Goal: a band gap of 0.58 eV for InAlSb2 (P-4m2), within 0.01 eV, by varying the strain along [001] under uniaxial stress. All runs use LDA in VASP 6.6.1. Calculations can be run at -0.75, 0, +0.75 and +1.5 % and at no other settings.

A first run at +1.5 % yields 0.49 eV. The first run used an end of the available range and gave a value below the target. Only settings on one side remain, so 0 % is run next. It gives 0.55 eV. From a straight line through the last two results, the target lies near -0.75 %. At -0.75 %, the closest available setting, the result is 0.59 eV. With this result inside the tolerance, the search for 0.58 eV is complete.